This record follows a search through 10 crystals that contain indium for a band gap of 1.124 eV, within 0.040 eV. Each candidate is calculated in turn with PBE, using Quantum ESPRESSO 7.5.

For each candidate, the mean nearest-neighbour distance from earlier calculations is as follows.

```
candidate           mean nearest-neighbour distance (Å)
Hf2InC (P6_3/mmc)                                 2.495
ScGa2InN4 (R3m)                                   2.205
TaNbIn2Fe4 (R-3m)                                 2.649
GaInN2 (P4/mmm)                                   2.258
LiInF2 (P4/mmm)                                   2.495
In2TeS (R-3m)                                     2.947
GaIn3O6 (R-3)                                     2.078
Ga2In2AsP3 (Amm2)                                 2.466
InPt3 (Cu3Au type)                                2.863
InAlSb2 (P3m1)                                    2.740
```

We rely on a trend seen in earlier results for crystals that contain indium. Those with a larger mean nearest-neighbour distance mostly have a smaller band gap.

1. The search begins with InAlSb2, and the result is 0.178 eV.
2. Since the value falls short of the target, GaInN2 was taken next because of its smaller mean nearest-neighbour distance of 2.258 Å. The result is 0.000 eV.
3. Contrary to the rule of thumb, GaInN2 takes us further from the target. The mean nearest-neighbour distance clearly does not decide everything, and we carry on. Since the value falls short of the target, GaIn3O6 was taken next because of its smaller mean nearest-neighbour distance of 2.078 Å. The result is 1.157 eV.

So this is the crystal that was looked for, and no further candidates need to be checked.